The question is which of 9 crystals of three elements has a band gap of 5.6 eV, within 0.2 eV. The band gap is calculated with G0W0@PBEsol in VASP 6.6.1, one candidate at a time. Structural relaxation had been carried out separately, with PBE+D3(BJ).

The mean atomic mass of each candidate is already known and is listed below.

```
candidate,structure,mean atomic mass (u)
RbHO,P2_1/m,34
Au2WS4,P-42m,101
GeSnS4,I4_1/a,53
BeBrCl,Ima2,41
In4Se3S,P3m1,91
In2PBr,R3m,85
Mg2AsI,R3m,63
Ga4Se3S,P3m1,68
ZrPtS4,P2/m,69
```

Since earlier results for crystals of three elements mostly pair a higher mean atomic mass with a smaller band gap, the search is steered accordingly.

1. The calculation for GeSnS4, taken first, yields 2.0 eV.
2. Since the result is too low, RbHO is taken next, with its lower mean atomic mass of 34 u. It gives 5.7 eV.

With this value inside the tolerance, the search is complete after two runs.